**Selecting from crystals that contain cadmium by maximum zone-centre phonon frequency without LO shift**

The search covers 9 crystals that contain cadmium, and ends when a candidate with a maximum zone-centre phonon frequency without LO shift of 199.98 cm⁻¹, within 20.00 cm⁻¹, is found. Each PBE calculation is done in VASP.

Each candidate's bulk modulus is already known from earlier work and is given in the table below.

```
candidate          bulk modulus (GPa)
CdMoSnO6 (P312)                 102.9
Li2CdPt (F-43m)                  66.3
Li2LaCd (Heusler)                32.0
ZnCdHgSe3 (P3m1)                 46.6
MgZn2CdO4 (Pm)                  113.8
ZnCdTe2 (Pmc2_1)                 39.1
CdZnS2 (Pmc2_1)                  60.8
CdHg4Te5 (I-4m2)                 34.3
ZnCd4TeSe4 (R3m)                 43.8
```

The choice is guided by earlier results for crystals that contain cadmium: in these, the maximum zone-centre phonon frequency without LO shift is mostly higher where the bulk modulus is higher.

The first calculation, for MgZn2CdO4, gives a maximum zone-centre phonon frequency without LO shift of 633.99 cm⁻¹. Too high, so ZnCdHgSe3 is chosen next for its lower bulk modulus of 46.6 GPa. Its result is 203.74 cm⁻¹. That matches the target of 199.98 cm⁻¹, and the search stops after two runs.